Using Quantum ESPRESSO with PBEsol, we search for the pressure at which the lattice parameter c of Li2TaNbO6 (Amm2) equals 6.921 Å, allowing 0.060 Å. Runs can be performed at 0, 5, 10 and 20 GPa, but not at any intermediate setting.

The first calculation, at 0 GPa, yields 7.527 Å.

Because pressure usually shortens the lattice parameters, a value that is too high points toward 10 GPa. That run gives 6.960 Å.

That result meets the target of 6.921 Å within the tolerance, and we stop after two runs.